The band gap of Al2CdSe4 (I-4) is calculated at several values of biaxial strain in the (001) plane with PBEsol in CP2K 2026.2, until it reaches 1.859 eV to within 0.005 eV. Runs can be carried out at 0, +0.8, +1.6 and +2.4 %, and nowhere in between.

The first run, at 0 %, gives 1.955 eV. A value above the target from the first run, taken at an end of the range, leaves only one direction open. Next in that direction is +1.6 %, with a result of 1.908 eV. The last step went the right way but not far enough, so the next run is at +2.4 %. It gives 1.859 eV. This lies within the tolerance, so the search ends here.

The table below gives every run, in chronological order.

| strain (%) | band gap (eV) |
|---|---|
| 0 | 1.955 |
| 1.6 | 1.908 |
| 2.4 | 1.859 |